Here we look for a thickness of a hydrogen-capped film with (001) faces that brings the minimum direct gap of Sn (diamond) to 1.2 eV. The tolerance is 0.1 eV. The runs use PBEsol in Quantum ESPRESSO. The calculations can be done at 4.9, 6.5, 8.2 and 9.8 Å. No other settings are available.

The first try is at 4.9 Å, and it gives 1.7 eV. Since the first setting was at the end of the list and gave a value that is too high, the remaining settings all lie on one side. We take 6.5 Å. The result is 1.2 eV. This is close enough to the target of 1.2 eV, and we stop after two runs.